Here the target is a shear modulus of 26 GPa, within 6 GPa. There are 11 crystals of space group I4/mmm that contain vanadium to choose from. We work through them one at a time with PBEsol in the unnamed plane-wave code. Below is the formation energy for each candidate. These values come from earlier calculations.

| candidate | formation energy (eV/atom) |
|---|---|
| V4W3 | -0.0622 |
| TiVGe | -0.6338 |
| VRh8 | -0.1785 |
| V2Ga | -0.2314 |
| Nb7V | 0.0241 |
| ZrV2C3 | -0.4741 |
| SrVBi2 | -0.2270 |
| Hf2TiVN4 | -1.6480 |
| V8Pt | -0.2124 |
| V3Cu2 | 0.0141 |
| V8Cr | -0.0195 |

For crystals of space group I4/mmm that contain vanadium, earlier results link formation energy and shear modulus. Where the formation energy is higher, the shear modulus is mostly lower. That steers the search.

The first candidate is V8Cr. Its shear modulus comes out at 37 GPa. A higher formation energy should bring the value down. So we try Nb7V, at 0.0241 eV/atom. The result is 30 GPa. Nb7V gives 30 GPa, which meets the target of 26 GPa. That took two runs.